### Using the biaxial strain in the (0001) plane to reach a target density of states near the Fermi level for Si2Ge2C (R3m)

Suppose we need the density of states near the Fermi level of Si2Ge2C (R3m) to be 0.21 states/eV per atom, to within 0.01 states/eV per atom. At which biaxial strain in the (0001) plane does that happen? Calculations with optB86b-vdW in VASP can tell us. For the geometry, the structures were taken as relaxed earlier with PBEsol. Before you choose, check which settings are available. The calculations exist only for -3, -2, -1 and 0 %.

To begin, a run at 0 % yields 0.14 states/eV per atom.

The first run already used a setting at the end of the range, and its value came out too low. That leaves only the settings on one side of it, so the next run uses -1 %. It gives 0.17 states/eV per atom.

Next, we draw a straight line through the last two points. It meets the target near -2.3 %, so we run at -2 %, the closest setting, and get 0.20 states/eV per atom.

The run at -2 % gives 0.20 states/eV per atom, close enough to 0.21 states/eV per atom. We can stop here after three runs.

The table below lists every run described above, in the order in which it was made.

| strain (%) | DOS within 0.2 eV of the Fermi level (states/eV per atom) |
|---|---|
| 0 | 0.14 |
| -1 | 0.17 |
| -2 | 0.20 |